## Locating the pressure at which Pt (fcc) reaches a target density

Target: a density of 21.378 g/cm³ for Pt (fcc), within 0.040 g/cm³. Variable: pressure. Method: r2SCAN in VASP. The available settings are limited to 0, 3, 6 and 12 GPa.

First run, at 0 GPa: 21.132 g/cm³.

The value is too low. Since pressure raises the density, the next setting is 3 GPa, which gives 21.358 g/cm³.

This is within tolerance. The search ends.